**A survey of crystals that contain aluminium in search of a wanted bulk modulus**

Suppose we need a crystal with a bulk modulus of 108.35 GPa, within 5.00 GPa, from a set of 12 crystals that contain aluminium. Calculations with PBEsol in VASP are done for one candidate after another.

The following table gives the formation energy of the candidates, as found in earlier calculations.

```
candidate    structure  formation energy (eV/atom)
Al2CS            I-42d                       -0.57
GaAlSb2          I-42d                       -0.11
AlIn2As2P         Imm2                       -0.28
Nb2Al3Pt      P6_3/mmc                       -0.69
AlGa2InO6        P-3m1                       -2.08
Al3P2N           I-4m2                       -0.66
Al5RhW2         P4/mmm                       -0.11
Al3NiCu2        P4/mmm                       -0.36
Al3GaSb3P           Cm                       -0.17
AlGa2InSb3P         Pm                       -0.11
Al5Ru           I4/mcm                       -0.31
Al3NiCuRu         P3m1                       -0.52
```

Earlier results help here. Among crystals that contain aluminium, those whose formation energy is higher mostly have a bulk modulus that is lower, and this guides the choice.

A first calculation for AlGa2InO6 yields a bulk modulus of 197.43 GPa. This is too high, so we turn to a crystal with a higher formation energy: Al3P2N, with -0.66 eV/atom. It gives 108.86 GPa. This is the crystal we wanted, and the search ended after two runs.